The task: among 12 crystals that contain scandium, find one whose volume per atom is 10.8 Å³, within 0.3 Å³. We run rev-vdW-DF2 in Quantum ESPRESSO for one crystal at a time.

Here is the mean atomic mass of each candidate. These values are already known.

```
candidate,mean atomic mass (u)
ScGeSbSe4 (R3m),79
ScGaGe2Te5 (R3m),100
ScGeBiTe4 (R3m),120
ScGe2SbSe5 (P3m1),79
Sc2Ge2S5 (P-3m1),44
Sc2Ge2Se5 (P-3m1),70
Sc2Ge3Te6 (R3m),98
ScBN2 (P-62m),21
Sc4Te5Se (Cm),90
ScAlSe3 (P3m1),62
ScCl3 (R-3),38
ScGaGe2Te5 (P3m1),100
```

To choose, we use what earlier results show for crystals that contain scandium. Those with a higher mean atomic mass mostly have a larger volume per atom as well.

Our first calculation is for ScAlSe3. It gives 24.6 Å³.

This is too high, so we go to a crystal with a lower mean atomic mass. That is ScBN2, with 21 u. Its result is 10.7 Å³.

This is the crystal we were looking for.